To establish the biaxial strain in the (10-10) plane that gives Ga3As2P (P6_3mc) a density of 5.006 g/cm³ (tolerance 0.008 g/cm³), a series of PBEsol calculations was performed with Quantum ESPRESSO 7.5. Runs are available at -0.8, 0, +0.8 and +1.6 % and at no other settings.

The first calculation, at 0 %, gave 4.956 g/cm³.

The next setting, -0.8 %, was selected on physical grounds: the value so far was too low, and stretching a crystal usually lowers its density. This run gave 5.011 g/cm³. This meets the target: at -0.8 %, the value is 5.011 g/cm³, reached after two runs.